Goal: among 10 crystals that contain titanium, find one with a band gap of 3.12 eV, within 0.10 eV. Band gap is calculated one candidate at a time with LDA in the unnamed code. Mean nearest-neighbour distance of the candidates, from earlier calculations:

\begin{tabular}{lr}
\hline
candidate & mean nearest-neighbour distance (Å) \\
\hline
ZrTiSi2 (Cmmm) & 2.61 \\
TiZnO3 (R-3) & 1.88 \\
TiVPb2S6 (Pmm2) & 2.34 \\
Li8TiO6 (P6\_3cm) & 1.87 \\
HfTiTaN3 (P3m1) & 2.15 \\
TiTaO4 (Cmmm) & 1.97 \\
TiNbV2O8 (Imm2) & 1.90 \\
HfTiO4 (P4/mmm) & 2.10 \\
Sr2ZrTiO6 (P4/mmm) & 2.11 \\
CaTi2PbO6 (P4/mmm) & 2.07 \\
\hline
\end{tabular}

Earlier results for crystals that contain titanium show that a larger mean nearest-neighbour distance mostly comes with a smaller band gap. This guides the choice of candidate. First candidate: Li8TiO6. Band gap: 4.23 eV. This is too high, so a crystal with a larger mean nearest-neighbour distance comes next: CaTi2PbO6, whose mean nearest-neighbour distance is 2.07 Å. It gives 1.92 eV. Straight-line estimate for mean nearest-neighbour distance: 1.97 Å. Of the remaining crystals, TiTaO4 (1.97 Å) comes closest. Result 0.00 eV. Against expectation, TiTaO4 lands further from the target. So mean nearest-neighbour distance is not the only factor. Result too low. Next candidate TiZnO3, mean nearest-neighbour distance 1.88 Å, smaller than before. Result 3.06 eV. TiZnO3 gives 3.06 eV. Target met after four runs.